I want to find which of 9 crystals of four elements has an effective hole mass of 1.418 mₑ, within 0.070 mₑ. I calculate the effective hole mass for one candidate at a time with MS2 in VASP 6.6.1. I used structures relaxed beforehand with r2SCAN.

The band gap for every candidate is known from previous runs. Here they are:

```
candidate,structure,band gap (eV)
RbSn2Sb3O12,R-3,2.16
LaHfNO2,Pmma,1.45
Mg2HgSe2S,Cmc2_1,2.00
YScBN3,C2/m,0.59
Cd12TeSeS10,P1,1.09
AlGaIn6N8,Cm,0.31
K2NbAgS4,Fddd,2.40
ZrHfTi2O8,Pm,3.47
AlGa2SbAs2,Cm,0.96
```

For crystals of four elements, earlier results suggest that when the band gap is larger, the effective hole mass is mostly larger as well. That guides my next pick.

For AlGa2SbAs2, the first candidate, the result is 0.151 mₑ. Below target. Next candidate: LaHfNO2, band gap 1.45 eV, which is larger. It gives 0.610 mₑ. The linear estimate from the last two results is a band gap of about 2.31 eV. The closest remaining candidate is K2NbAgS4, at 2.40 eV, which gives 1.450 mₑ. This is within tolerance, so the search ends here after three runs.